## Locating a wanted effective electron mass among crystals of space group C2

Which of the 11 crystals of space group C2 reaches an effective electron mass of 0.670 mₑ, within 0.020 mₑ, follows from calculations with PBE in VASP 6.6.1, run for one candidate at a time.

For each candidate, the band gap is already known from earlier calculations:

| candidate | band gap (eV) |
|---|---|
| LiScBi2O7 | 0.78 |
| RbLiBi2O4 | 2.25 |
| Cu4SiCO6 | 1.49 |
| CsCrP2Se7 | 0.76 |
| Si2SnO6 | 3.24 |
| MgZn3Ge4O12 | 2.36 |
| Al2In2SbAs2P | 0.55 |
| Ag6TeSI2 | 0.38 |
| Al2Ga4As3P2N | 0.48 |
| MgHg3Sn2Se8 | 0.41 |
| ZrSiGe2O8 | 4.33 |

For crystals of space group C2, earlier results link a larger band gap to a larger effective electron mass in most cases. The choice of the next candidate follows this trend. The first candidate is Si2SnO6. Its effective electron mass is 0.605 mₑ. That is too low, so the next candidate has a larger band gap: ZrSiGe2O8, with a band gap of 4.33 eV. It gives 0.682 mₑ. The search ends here, after two runs, with this crystal as the answer.